Which of 9 crystals that contain oxygen has a band gap of 3.839 eV, within 0.100 eV? The band gap was calculated with PBEsol in GPAW, one candidate at a time. Structures were relaxed with PBE+D3(BJ) first, and the properties were then calculated on those fixed structures with a different method. The table below gives the mean atomic mass of each candidate, which is known beforehand.

```
candidate	structure	mean atomic mass (u)
ZnCdSn2O4	I4mm	60
ZnSn3O4	P4mm	61
ZrP2H2O6	P-3m1	23
ZnCd2SnO4	Amm2	59
MgZnSn2O4	I4mm	49
SnO	P4/nmm	67
YIO	P4/nmm	77
CdMoTeO6	P-42_1m	48
ZrO2	CdI2 type	41
```

Among crystals that contain oxygen, a higher mean atomic mass has mostly gone with a smaller band gap in earlier results, and the search uses this. The first candidate is ZnCdSn2O4, whose band gap comes out at 0.758 eV. The result lies below the target. We therefore moved to a lower mean atomic mass and tried ZrP2H2O6 (23 u), which gives 3.936 eV. This crystal meets the target of 3.839 eV and is the one we wanted. The search took two runs.